At which strain along [001] under uniaxial stress the band gap of GaAlAs2 (P-4m2) reaches 1.097 eV, within 0.004 eV, is determined below by a series of PW91 calculations in FLEUR. The crystal structures had been relaxed beforehand with LDA. The available runs are restricted to the settings -1, 0, +1 and +2 %.

Starting at -1 %, the calculation returns 1.137 eV. Because the initial run was made at the extreme setting and its value was too high, the search could continue in one direction only. At 0 % the value is 1.136 eV. The last step brought the result closer without reaching the target. A further step to +1 % gives 1.098 eV. This lies within the tolerance, and the search is complete after three runs.